The aim is to find the thickness of a film with (001) faces that gives Fe2Ni (I4/mmm) a net spin moment per atom of 1.958 μB, to within 0.007 μB. We run calculations with PBE in GPAW to find it. Only the following settings are possible for the runs: 5.5, 11.1, 16.6 and 22.2 Å.

We start at 5.5 Å. The result is 2.141 μB.

The search started at one end of the range, and the result was too high. That leaves only the settings on one side. I chose 11.1 Å for the next run. The result was 2.016 μB.

The last step went the right way, but not far enough. So we go further, to 16.6 Å. This gives 1.973 μB.

The direction was right, but the step was too small. A run at 22.2 Å, further along, gives 1.956 μB.

This is within the tolerance of the target, so the search ends.

Every run from the steps above appears in the table below, with the first run at the top.

| thickness (Å) | net moment per atom (μB) |
|---|---|
| 5.5 | 2.141 |
| 11.1 | 2.016 |
| 16.6 | 1.973 |
| 22.2 | 1.956 |